The question was at which biaxial strain in the (0001) plane the maximum zone-centre phonon frequency without LO shift of CdCl2 (R-3m) reaches 215.7 cm⁻¹, within 0.6 cm⁻¹. I answered it with PBE+D3(BJ) calculations in VASP 6.6.1. For the setting itself, the options are limited to 0, +1.5, +3 and +4.5 %.

At 0 %, the first result was 224.2 cm⁻¹.

After the first result came back too high at an end of the range, the search could only go one way. +3 % was next in line and returned 215.9 cm⁻¹. This lands close enough to the target of 215.7 cm⁻¹, and the search ended after two runs.